Targeting a given mean nearest-neighbour distance within crystals that contain calcium

The candidates are 13 crystals that contain calcium, and the target is a mean nearest-neighbour distance of 2.9294 Å, within 0.0400 Å. Calculations with MACE-MPA-0 in MACE treat them one at a time.

Each candidate comes with a known mean atomic mass, listed here.

```
candidate           mean atomic mass (u)
BaCaGe2O6 (P4/mmm)                 41.87
SrCaO2 (P-3m1)                     39.92
Ca2NbRuO6 (P4/mmm)                 37.01
SrCaHfAlO6 (F-43m)                 42.92
CaHfTiSnO6 (F-43m)                 48.11
BaCaZr2O6 (Amm2)                   45.59
Sr3Ca3Hg4 (Amm2)                  118.55
BaCaO2 (P4/mmm)                    52.35
CaTi2PbO6 (Pmm2)                   43.90
Ca3Ag8 (Im-3m)                     89.38
Ca2FeMoBi4 (P-4m2)                133.48
RbCaHfNbO6 (F-43m)                 49.29
CaNbVO6 (Cm)                       31.10
```

Within crystals that contain calcium, those with a higher mean atomic mass have mostly shown a larger mean nearest-neighbour distance in earlier results, and the selection follows this rule.

For CaHfTiSnO6, the first candidate, the result is 2.1472 Å.

The next candidate, Sr3Ca3Hg4, has a higher mean atomic mass of 118.55 u, chosen because the last result was too low. Its result is 3.3063 Å.

The last two results, taken along a straight line, suggest a mean atomic mass of roughly 95.65 u. Among the candidates left, Ca3Ag8 with 89.38 u is the closest match and gives 2.9154 Å.

With this result the crystal sought is found, and no further candidates are examined.